At which share of Y replaced by Sc does the volume per atom of YCu (CsCl type) equal 18.23 Å³, within 0.20 Å³? The question is answered by PET-OMAD-S calculations in UPET. Results may be obtained at 0, 25, 50, 75 and 100 %, but not at intermediate or other settings.

A first calculation at 100 % gives a value of 16.53 Å³. The value from the first run was too low, and that run already used an extreme setting. So the search can only go one way. 75 % comes next and gives 17.43 Å³. The straight line through the two most recent points crosses the target at about 53 %. A run at 50 %, the nearest available setting, gives 18.32 Å³. As this is within the tolerance of the target value, no further runs were made. The search required three runs.